To find the pressure at which TiTaC2 (P4/mmm) attains a volume per atom of 10.34 Å³, within 0.02 Å³, we performed a series of PBEsol calculations with GPAW. Since runs are possible only at 0, 5, 10 and 15 GPa, the answer is restricted to these values.

At 0 GPa, the initial run gives 10.50 Å³. It is known that pressure lowers the volume per atom. As the current result was too high, this pointed to 10 GPa as the next setting, and the run there gave 10.18 Å³. The straight line defined by the last two results crosses the target at approximately 5.0 GPa, so the next run was made at 5 GPa, the nearest available setting. It yields 10.33 Å³. This value lies within the tolerance, so the search was complete after three runs.